The task was to find a crystal with a longitudinal speed of sound of 7.1 km/s, within 0.2 km/s, among 13 crystals of space group P3m1 that contain nitrogen. Calculations used PBE in the unnamed plane-wave code, one crystal after another.

The table shows the volume per atom of the candidates, as found in earlier calculations.

```
candidate   volume per atom (Å³)
GaIn2Sb2N                   27.0
In2PN                       21.0
HfNbCrN3                    10.6
InBPN                       14.1
GaBPN                       12.0
Al3GaIn2N6                  12.6
ScInN2                      15.2
GaAlN2                      11.2
Nb2WCN2                     10.8
MgSiN2                      11.1
ScAl3Ga2N6                  11.7
Sc3Ga5N8                    12.8
AlIn2N3                     14.2
```

The choice followed earlier results for crystals of space group P3m1 that contain nitrogen. In these, the longitudinal speed of sound was mostly lower where the volume per atom was larger.

A first calculation on GaAlN2 gave a longitudinal speed of sound of 8.5 km/s. That was too high. So a crystal with a larger volume per atom came next: ScInN2, with 15.2 Å³. It gave 6.2 km/s. From the last two results, a straight line pointed to a volume per atom near 13.6 Å³. We took InBPN, whose volume per atom was 14.1 Å³. It gave 6.7 km/s. A straight line through the last two results put the target at a volume per atom of about 13.2 Å³. Of the crystals left, Sc3Ga5N8 came nearest, with 12.8 Å³. It gave 7.1 km/s. The crystal matched the target. We stopped here.